One candidate at a time, WC runs in GPAW look for a crystal among 8 crystals of space group I-42d with an effective electron mass of 0.483 mₑ, within 0.010 mₑ.

The minimum direct gap of every candidate is known from earlier calculations and listed below.

| candidate | minimum direct gap (eV) |
|---|---|
| ZnGeP2 | 1.2 |
| SiSe2 | 2.3 |
| GeSe2 | 1.5 |
| ZnSnP2 | 0.8 |
| Al2TeC | 0.6 |
| LiGaSe2 | 2.1 |
| ZnSiP2 | 1.2 |
| Al2CO | 2.2 |

Among crystals of space group I-42d, those whose minimum direct gap is larger have mostly shown a larger effective electron mass in earlier results. The search uses this as a guide.

First up is ZnSnP2, at 0.066 mₑ. Since the result falls short of the target, the next candidate is chosen with a larger minimum direct gap. This is SiSe2, with a minimum direct gap of 2.3 eV, and its calculation yields 0.486 mₑ. This is the crystal that was wanted, and the search ends.